The aim here is a mean nearest-neighbour distance of 3.3074 Å for Lu (hcp), accurate to 0.0008 Å, and the setting to vary is the thickness of a film with (0001) faces. All runs use PBEsol in VASP. It is worth stating the constraint explicitly: the only settings available for runs are 8, 10.7, 13.4 and 16.1 Å.

At 13.4 Å, the starting point, the result is 3.3151 Å.

The value is above the target. With a single point the direction is not yet known, so a second run follows at 16.1 Å. It gives 3.3171 Å.

The step led away from the target, so we switch to 10.7 Å on the other side, which gives 3.3071 Å.

With this the target of 3.3074 Å is reached within the tolerance, and the search ends after three runs.